# PtPBr (P3m1): adjusting number of layers to reach a chosen band gap

We look for the number of layers that gives PtPBr (P3m1) a band gap of 0.766 eV, to within 0.060 eV, using LDA in VASP 6.6.1. Before these calculations, another method, PBE+D3(BJ), relaxes the crystal structures. The setup allows runs at 1, 2, 3 and 5 layers and at no other settings.

First run at 3 layers: 0.457 eV.

Below target, direction unknown. Second run at 2 layers: 0.735 eV.

The value is close enough to 0.766 eV, so the search closes after two runs.